## Tuning the mean nearest-neighbour distance of AlRh (CsCl type) by pressure

To determine the pressure that gives AlRh (CsCl type) a mean nearest-neighbour distance of 2.570 Å (within 0.001 Å), I performed calculations with PBEsol in Quantum ESPRESSO 7.5. Calculations are available only at the following settings: 0, 1.5, 3 and 6 GPa.

The first run, at 0 GPa, gives 2.574 Å. The value so far is too high. Since pressure usually brings the atoms closer together, I move to 3 GPa, which gives 2.563 Å. Drawing a straight line through the two most recent points, I expect the target at about 1.1 GPa. The nearest setting I can use is 1.5 GPa, giving 2.568 Å. The search ends without a setting that satisfies the tolerance. I find the target of 2.570 Å enclosed by the results of the neighbouring settings 0 GPa and 1.5 GPa, yet both miss it by too much. The closest result is 2.568 Å, for 1.5 GPa. Interpolating linearly between the two, I estimate that the target would be reached at about 1.0 GPa.

I summarise the runs of this section in the table below, keeping the order in which they were done.

```
pressure (GPa)  mean nearest-neighbour distance (Å)
0                                             2.574
3                                             2.563
1.5                                           2.568
```